The aim is to find, among 14 crystals of three elements, one whose mean nearest-neighbour distance equals 2.502 Å within 0.030 Å. Candidates are calculated one at a time with PBE, using VASP 6.6.1.

For each candidate, the mean atomic mass is available in advance, as listed below.

```json
[
  {"candidate": "Sb4Te5Se (Cm)", "mean atomic mass (u)": 120},
  {"candidate": "Na2AuAs (Cmcm)", "mean atomic mass (u)": 79},
  {"candidate": "Co2NiAg (P4mm)", "mean atomic mass (u)": 71},
  {"candidate": "CoCu2Pt (Cmmm)", "mean atomic mass (u)": 95},
  {"candidate": "Mn3Fe3Pt2 (P-4m2)", "mean atomic mass (u)": 90},
  {"candidate": "CrRu6Mo (Pmm2)", "mean atomic mass (u)": 94},
  {"candidate": "Zr3Hf2N5 (I4/mmm)", "mean atomic mass (u)": 70},
  {"candidate": "InBO3 (R-3c)", "mean atomic mass (u)": 35},
  {"candidate": "K3SbTe4 (R3c)", "mean atomic mass (u)": 94},
  {"candidate": "Al6CoNi5 (P2/m)", "mean atomic mass (u)": 43},
  {"candidate": "VCrS4 (P222_1)", "mean atomic mass (u)": 39},
  {"candidate": "CrGeTe2 (P-3m1)", "mean atomic mass (u)": 95},
  {"candidate": "Bi5SbAs6 (Cm)", "mean atomic mass (u)": 135},
  {"candidate": "HfNb2N3 (P2/m)", "mean atomic mass (u)": 68}
]
```

The choice of candidates follows a trend from earlier results for crystals of three elements: a higher mean atomic mass mostly comes with a larger mean nearest-neighbour distance. The calculation begins with K3SbTe4 and yields 3.052 Å. Being above the target, the result calls for a lower mean atomic mass. The next candidate, Al6CoNi5 at 43 u, gives 2.491 Å. It is the crystal that was looked for, and the search ends here.